The aim is to find which of 11 films with (11-20) faces has an ionisation energy of 4.717 eV, within 0.050 eV. The ionisation energy is calculated with SCAN in GPAW, one candidate at a time. Before these calculations, the structures had been relaxed with PBEsol.

The following table summarizes the band gap of the candidates, as obtained in earlier calculations.

```
candidate         crystal structure             film  band gap (eV)
GeTe(11-20)                     R3m           12.5 Å            0.6
Ga2AsP(11-20)                   R3m            3.9 Å            1.9
AlBPN(11-20)                    R3m            9.5 Å            1.4
Cd2SeS(11-20)                  P3m1            8.4 Å            2.1
GaBP2(11-20)                   P3m1            3.5 Å            1.5
Al2GaAsP2(11-20)               P3m1            7.8 Å            1.5
GaBAs2(11-20)                   R3m            7.4 Å            0.8
GaAlN2(11-20)                  P3m1            9.4 Å            2.8
Al2GaAs3(11-20)                P3m1            4.0 Å            2.0
Si2Ge(11-20)                  P-3m1  5.8 Å, H-capped            1.7
Si5Sn(11-20)                   P3m1  5.9 Å, H-capped            1.7
```

The choice is guided by earlier results for films with (11-20) faces, in which a larger band gap was mostly accompanied by a higher ionisation energy.

The calculation for GaAlN2(11-20), the first candidate, gives 6.098 eV. The result lies above the target, so the search turns to GaBAs2(11-20), whose band gap of 0.8 eV is smaller. Its calculated value is 5.237 eV. The value exceeds the target. The next choice is GeTe(11-20), which has a smaller band gap of 0.6 eV, and the calculation gives 4.751 eV. Since this result is within the tolerance of the target value, the search among the candidates is complete.